Finding the thickness of a film with (110) faces that gives GaAs (zinc blende) a chosen minimum direct gap

The minimum direct gap of GaAs (zinc blende) is to be brought to 1.7 eV, within 0.1 eV, by choosing the thickness of a film with (110) faces. PBEsol calculations in Quantum ESPRESSO are used. Calculations are available only at 4, 8, 12.1 and 16.1 Å.

The first run, at 16.1 Å, gives 0.8 eV. A result that is too low at an extreme setting leaves settings on one side only. The search therefore continued with 12.1 Å. This run gave 1.0 eV.

The direction was right, but the step was too short. A run at 4 Å follows. The result is 1.7 eV. The result lies within the tolerance. No further runs were needed.